**BiFeO3 (R3m): lattice parameter c controlled by pressure**

For BiFeO3 (R3m), the pressure is sought at which the lattice parameter c equals 6.5738 Å within 0.0100 Å. All runs use PBEsol in VASP 6.6.1. Runs exist for 0, 4, 8, 12 and 16 GPa only.

The search begins at 0 GPa, with a result of 6.8661 Å. It is known that pressure usually shortens the lattice parameters. With the current value too high, the next run uses 4 GPa and yields 6.7409 Å. A straight line through the last two runs reaches the target at about 9.3 GPa. The nearest available setting is 8 GPa, which gives 6.6691 Å. The last two runs, joined by a straight line, point to roughly 13.3 GPa. 12 GPa is the closest setting available and yields 6.6064 Å. A further step in the same direction, to 16 GPa, returns 6.5510 Å. The target of 6.5738 Å lies between the results for the neighbouring settings 12 GPa and 16 GPa, but neither result is within the tolerance. The closest is 16 GPa, with 6.5510 Å. A straight line between the two results reaches the target at about 14.4 GPa.